This part of the work searches over biaxial strain in the (010) plane for Si3SnO8 (Immm) until its density matches 5.230 g/cm³ to within 0.020 g/cm³, using PBE calculations in the unnamed code. For now, the set of settings we can run is limited to -3, -1.5, 0, +1.5 and +3 %.

The first run, at 0 %, gives 4.997 g/cm³. So far the result is too low. Since stretching a crystal usually lowers its density, we moved to -1.5 % next, and that gave 5.117 g/cm³. From the last two points, a straight line hits the target at roughly -2.9 %. The closest setting on offer is -3 %, with a result of 5.241 g/cm³. This is close enough to the target of 5.230 g/cm³, and we stop after three runs.